# Finding the strain along [010] under uniaxial stress that gives FeNiB (Ima2) a chosen maximum atomic spin moment

The strain along [010] under uniaxial stress is adjusted until the maximum atomic spin moment of FeNiB (Ima2) lies within 0.006 μB of 1.759 μB. Each run uses PBEsol as implemented in VASP 6.6.1. Only the settings -2.4, -1.2, 0, +1.2 and +2.4 % are accessible in the calculations.

The first run, at 0 %, gives 1.814 μB.

The result lies above the target. To find the direction, a second run follows at -2.4 %, giving 1.760 μB.

The target was 1.759 μB, and this result lies within the tolerance. The search therefore ends.